Which of 11 films that contain indium has a surface energy of 1.175 J/m², within 0.030 J/m²? The surface energy was calculated with PET-OMAD-S in UPET 0.3.1, one candidate at a time.

Previous calculations already provide the mean nearest-neighbour distance for all candidates. They are collected in the table.

| candidate | crystal structure | film | mean nearest-neighbour distance (Å) |
|---|---|---|---|
| AlGa2InAs4(11-20) | R3m | 10.3 Å | 2.466 |
| Al2GaIn2P5(010) | Cm | 4.0 Å | 2.337 |
| Ga2InAsP2(010) | Imm2 | 18.0 Å | 2.399 |
| InAg2Au(11-20) | P3m1 | 7.5 Å | 2.766 |
| InTlS2(100) | I4/mcm | 15.5 Å | 2.675 |
| Ga2InAs2P(100) | Imm2 | 8.1 Å | 2.407 |
| AlGaInN3(11-20) | P3m1 | 6.6 Å | 1.895 |
| Sc3InN4(110) | P4/mmm | 11.4 Å | 2.201 |
| GaIn4Sb5(11-20) | R3m | 4.6 Å | 2.734 |
| GaIn2Te2Se(11-20) | P3m1 | 6.3 Å | 2.781 |
| Al2GaInSbAs3(010) | Cm | 4.2 Å | 2.467 |

Earlier results for films that contain indium show that those with a larger mean nearest-neighbour distance mostly have a lower surface energy. This guides the choice of the next candidate.

First in line is Ga2InAs2P(100). Its surface energy is 0.653 J/m².

Since the value is too low, the next candidate should have a smaller mean nearest-neighbour distance. That is Sc3InN4(110), at 2.201 Å, and it yields 1.165 J/m².

That matches the target of 1.175 J/m², and the search ends with this crystal.